We want to find the biaxial strain in the (001) plane at which NiCu (I4_1/amd) has a density of 8.673 g/cm³, to within 0.007 g/cm³, using EAM in LAMMPS. The settings open to us are 0, +0.75, +1.5 and +2.25 %, and no runs are possible in between.

Starting from 0 %, the result is 8.765 g/cm³. Our current value is too high. Physics points the way here: stretching a crystal usually lowers its density. Following that, we moved to +0.75 % and obtained 8.728 g/cm³. Since the last run approached the target without reaching it, we move on to +1.5 % and obtain 8.693 g/cm³. The linear estimate from the last two runs is about +1.93 %. The closest setting we can use is +2.25 %, which yields 8.660 g/cm³. The search ends without a setting that meets the tolerance. The target of 8.673 g/cm³ lies between the results for the neighbouring settings +1.5 % and +2.25 %, but neither comes close enough. The nearer of the two is +2.25 %, with 8.660 g/cm³, and a straight line between the two results reaches the target at about +1.95 %.

The table below lists every run described above, in the order they were carried out.

```
strain (%)  density (g/cm³)
0                     8.765
0.75                  8.728
1.5                   8.693
2.25                  8.660
```